Using VASP with TM, we search for the biaxial strain in the (100) plane at which the density of SnO2 (rutile) equals 6.694 g/cm³ within 0.006 g/cm³. Calculations can only be run at the following settings: -1, 0, +1 and +2 %.

Starting at +1 %, we obtain 6.734 g/cm³.

The current value is too high, and stretching a crystal usually lowers its density. This points towards +2 %, where the result is 6.694 g/cm³. With 6.694 g/cm³ at +2 %, the target is met, after two runs in all.